## How the pressure sets the elastic constant C11 of Au2S (Pn-3m)

At what pressure does the elastic constant C11 of Au2S (Pn-3m) reach 89.81 GPa, to within 0.80 GPa? Calculations with PBEsol in VASP 6.6.1 answer the question. The choice is limited, as the calculations can be carried out only at 0, 1, 2 and 4 GPa.

We begin at 0 GPa, which yields 85.40 GPa.

The search began at an extreme setting, and the result came out too low. That leaves settings on one side only. Trying 1 GPa next gives 89.62 GPa. The result is within the tolerance, so the search finishes after two runs.